This study seeks the isotropic strain that brings the pressure of ZnS (rock salt) to 10.6 GPa, within 0.7 GPa, by means of PBEsol calculations with the unnamed plane-wave code. Runs could be performed exclusively at -2.9, -1.15, +1.39 and +1.44 %, and no intermediate settings were considered.

We begin at +1.44 %, which gives −3.8 GPa. The value obtained so far is too low. Since compressing the lattice raises the pressure, the next run used −1.15 %, which gave 3.7 GPa. From a linear estimate through the last two points, the target is expected near −3.533 %. We therefore run at −2.9 %, the closest available setting, and obtain 10.7 GPa. The value thus meets the target of 10.6 GPa within the stated tolerance, and the search ends here after three runs.